We want a crystal with a band gap of 1.0 eV, give or take 0.1 eV, from a set of 10 crystals of space group F-43m. Each candidate gets its own r2SCAN calculation in VASP.

Earlier calculations give the formation energy for each candidate:

| candidate | formation energy (eV/atom) |
|---|---|
| MgSc2N2F2 | −2.492 |
| Mg2AuGe | −0.054 |
| Ta4GaTe4Se4 | −0.685 |
| BeSO4 | −1.958 |
| Mg2SeS | −1.552 |
| SrTiGaIr | −0.182 |
| LiZrAlPd | −0.688 |
| BaCaZrTiO6 | −3.484 |
| Zn4SiSnO8 | −1.893 |
| TiAl2Ru | −0.640 |

Among crystals of space group F-43m, a higher formation energy has mostly gone with a smaller band gap in earlier results. That guides the choice here. For BeSO4, the first candidate, the calculation gives 6.8 eV. The result is too high. We move to Mg2AuGe, whose formation energy is higher at −0.054 eV/atom, and get 0.0 eV. The linear estimate is a formation energy of about −0.334 eV/atom. SrTiGaIr, whose formation energy is −0.182 eV/atom, comes nearest and gives 0.6 eV. That is too low, so next is a crystal with a lower formation energy. This is TiAl2Ru, at −0.640 eV/atom, and it gives 0.6 eV. The last result sits below the target. Next comes LiZrAlPd, with its lower formation energy of −0.688 eV/atom, and it gives 1.0 eV. Found it after five runs. The search ends.